Looking through crystals that contain germanium for the right volume per atom

The question was which of 13 crystals that contain germanium has a volume per atom of 16.42 Å³, within 0.50 Å³. I calculated the volume per atom one candidate at a time with r2SCAN+rVV10 in the unnamed code. The mean atomic mass was already known for every candidate, as listed below.

| candidate | structure | mean atomic mass (u) |
|---|---|---|
| Ge3Sn | P3m1 | 84.1 |
| Cu4SiGeSn2O12 | R3 | 39.2 |
| GeSb2Te4 | I-4m2 | 118.1 |
| AlNi4Ge3 | Im-3m | 60.0 |
| Ba2GeSnF8 | P4mm | 51.5 |
| GeSnSe2 | Pmc2_1 | 87.3 |
| Ge2SnSe3S3 | P31m | 66.3 |
| CdRe3Ge2 | P6/mmm | 136.0 |
| ZrGeTe | P4/nmm | 97.2 |
| Ir4SiGe3 | Cm | 126.9 |
| InGeSbS4 | R3m | 62.5 |
| ZrTiGe2O6 | I4mm | 38.0 |
| ZrPdSi2Ge2 | C2 | 66.5 |

For crystals that contain germanium, previous results suggest that the mean atomic mass and the volume per atom mostly rise together. Candidates with a higher mean atomic mass should therefore have a larger volume per atom, and I chose on that basis. Starting with GeSb2Te4, I got a volume per atom of 31.22 Å³. The value was above the target. Going to a lower mean atomic mass meant Cu4SiGeSn2O12, at 39.2 u, which gave 9.94 Å³. A linear estimate from the last two results gives a mean atomic mass of about 63.2 u. The nearest candidate still left was InGeSbS4 (62.5 u), which gave 22.79 Å³. The last two results, joined by a straight line, point to a mean atomic mass of about 50.9 u. Among those left, Ba2GeSnF8 is closest with 51.5 u. Its result was 16.12 Å³. That puts it within the tolerance, so I stopped the search with this crystal.